The aim was to find the biaxial strain in the (001) plane for which the product of resistivity and mean free path of LaS (rock salt) equals 11.81 ×10⁻¹⁶ Ω m² to within 0.05 ×10⁻¹⁶ Ω m². To this end, r2SCAN calculations were run with the unnamed code. Runs are available at 0, +1, +2 and +3 % only.

Initially, +3 % was used, and 11.96 ×10⁻¹⁶ Ω m² was obtained. A value above the target was obtained in the first run, which used a setting at one end of the range. The search is therefore continued on the one remaining side, with +2 %. The result is 11.69 ×10⁻¹⁶ Ω m². No setting reaches the target within the tolerance. The target of 11.81 ×10⁻¹⁶ Ω m² lies between the results for the neighbouring settings +2 % and +3 %, but neither result is close enough. The closest is obtained with +2 %, at 11.69 ×10⁻¹⁶ Ω m². A straight line between the two results reaches the target at about +2.4 %.